The question is at which pressure the lattice parameter c of Sr3Hf2O7 (I4/mmm) reaches 20.6360 Å, within 0.0100 Å. Calculations with PBEsol in VASP 6.6.1 answer it. Runs are available only at the following settings: 0, 1.5, 3, 4.5 and 6 GPa.

A first calculation at 0 GPa yields 20.7793 Å. The result up to now is too high. The relevant fact is that pressure usually shortens the lattice parameters. This points toward 3 GPa. At 3 GPa the value is 20.6340 Å.

The result matches the target of 20.6360 Å within the tolerance. The search stops after two runs. By interpolation, the value of 20.6360 Å lies at about 2.96 GPa.